The question here is which of 9 crystals of space group R32 has a mean nearest-neighbour distance of 2.1492 Å, within 0.0200 Å. The mean nearest-neighbour distance is calculated one candidate at a time with SevenNet-0 in SevenNet.

The table below lists the known mean atomic mass for each of the candidates.

| candidate | mean atomic mass (u) |
|---|---|
| NaLiTa2O6 | 49 |
| GaBiO3 | 65 |
| NaLiNb2O6 | 31 |
| CaAl2SnO6 | 31 |
| Zr3Mo3Bi2 | 122 |
| V3Cr3Si2 | 46 |
| LaSc2BiO6 | 53 |
| HfTi2N3 | 53 |
| SrHfAl2O6 | 42 |

Among crystals of space group R32, a higher mean atomic mass has mostly been found together with a larger mean nearest-neighbour distance in earlier results, so this helped decide which candidate to try next.

The search starts with Zr3Mo3Bi2, which gives 2.8103 Å. The result lies above the target, so LaSc2BiO6 is tried next, as its mean atomic mass is lower (53 u). It gives 2.1560 Å. This is within the tolerance of the target, so this crystal is the one that was looked for.